I search 11 crystals of space group Cmmm for a Debye temperature of 567.3 K, allowing 20.0 K. One candidate at a time, I compute the Debye temperature with PET-OMat-S in UPET 0.3.1. For each candidate I already know the volume per atom from earlier calculations:

| candidate | volume per atom (Å³) |
|---|---|
| La3Al2FeO9 | 11.19 |
| YNbO4 | 13.66 |
| TaAl6W | 15.58 |
| Al6NiCu2Ru3 | 13.23 |
| Cs2Pb2BrCl5 | 38.71 |
| Sc4AlGaN6 | 10.87 |
| Ni3Ag2Ru5 | 13.64 |
| Cd2Co2N | 13.91 |
| YInN2 | 13.92 |
| TaV4RuO12 | 10.80 |
| Ta2NbC3 | 11.29 |

Among crystals of space group Cmmm, a larger volume per atom has mostly gone with a lower Debye temperature in earlier results, and this guides my choice.

The first candidate is TaAl6W. Its Debye temperature is 452.7 K. To bring the value up I need a smaller volume per atom, so I calculate TaV4RuO12 (10.80 Å³) and find 614.9 K. A straight line through the last two results puts the target at a volume per atom of about 12.20 Å³. Of the crystals left, Ta2NbC3 comes nearest (11.29 Å³), and it gives 561.1 K. With 561.1 K, Ta2NbC3 is close enough to 567.3 K. The search took three runs.